Using GPAW with r2SCAN, I searched for the biaxial strain in the (001) plane at which the volume per atom of Sn4Te2SeS (Pm) comes to 30.69 Å³, within 0.03 Å³. The runs are limited to the following settings: -0.8, 0, +0.8 and +1.6 %.

Starting point 0 %, result 30.25 Å³.

The value so far is too low. Since stretching a crystal usually gives it more volume, the next run goes to +0.8 %, which gives 30.45 Å³.

A straight line through the last two runs reaches the target at about +1.76 %. The nearest available setting is +1.6 %, which gives 30.67 Å³.

Close enough to the target of 30.69 Å³. Done after three runs.